Finding the volume per atom that gives AlN (rock salt) a set band gap

Unnamed-code calculations with r2SCAN+D4 guide the search. The target is a band gap of 5.39 eV for AlN (rock salt), within 0.04 eV. We vary the volume per atom. Only a fixed set of settings is available: 7.739, 7.994, 8.15, 8.157, 8.32, 8.483 and 8.584 Å³.

We begin with 8.15 Å³. This gives 5.62 eV. This is above the target. We do not yet know the direction, so a second run at 7.739 Å³ follows. It yields 5.90 eV. The last two runs give a linear estimate of about 8.488 Å³. We choose 8.483 Å³, the closest setting, and find 5.22 eV. A straight line through the last two runs reaches the target at about 8.297 Å³. The nearest available setting is 8.32 Å³. It gives 5.41 eV. This is close enough. We end the search here.